The goal is the biaxial strain in the (001) plane at which BaSrRu2O6 (Imm2) has a maximum atomic spin moment of 0.81 μB, to within 0.01 μB. Each run uses PBEsol in Quantum ESPRESSO. The available settings are -3, -2, -1 and 0 %. No others can be computed.

Start at 0 %. This gives 0.92 μB. The value from the first run is too high. That run used an extreme setting, so every remaining setting lies on one side. We try -2 % next and get 0.86 μB. A linear estimate from the last two points gives about -3.7 %. We run the closest available setting, -3 %, and get 0.81 μB. The target is 0.81 μB, and this result lies within the tolerance. We stop here.